Screening crystals of the Cu3Au type for a target minimum optical phonon frequency

Task: find which of 9 crystals of the Cu3Au type has a minimum optical phonon frequency of 137.6 cm⁻¹, within 3.0 cm⁻¹. The minimum optical phonon frequency is calculated for one candidate at a time with LDA in GPAW. Each candidate's volume per atom, as obtained in earlier calculations, is given here.

| candidate | volume per atom (Å³) |
|---|---|
| ScGa3 | 16.085 |
| YSn3 | 24.199 |
| MgPd3 | 14.442 |
| YAu3 | 19.122 |
| MgIn3 | 22.676 |
| LaSn3 | 25.734 |
| ZrGa3 | 16.307 |
| Al3Rh | 13.918 |
| Ag3Bi | 18.934 |

In earlier results on crystals of the Cu3Au type, volumes per atom and minimum optical phonon frequencies mostly move in opposite directions, a larger volume per atom going with a lower minimum optical phonon frequency. The search relies on this. MgPd3 comes first and gives 143.7 cm⁻¹. This is too high, so the next candidate has a larger volume per atom: ZrGa3, with 16.307 Å³. It gives 123.6 cm⁻¹. The linear estimate from the last two results is a volume per atom of about 15.008 Å³. The closest candidate left is ScGa3, at 16.085 Å³, which gives 138.0 cm⁻¹. This crystal is the one sought, and the search ends.